# Which strain along [1-100] under uniaxial stress gives the wanted density for AlGa3InSb5 (R3m)

I look for the strain along [1-100] under uniaxial stress that gives AlGa3InSb5 (R3m) a density of 5.36 g/cm³, within 0.01 g/cm³. Method: LDA, run in SIESTA 5.4.2. I can only run the calculation at -1.5, 0, +1.5 and +3 %.

At 0 % the result is 5.43 g/cm³. I need to correct a value that is too high. Given that stretching a crystal usually lowers its density, the setting to try is +3 %. It yields 5.35 g/cm³.

That meets the target of 5.36 g/cm³, and I end the search. By interpolation, I estimate 5.36 g/cm³ at about +2.62 %.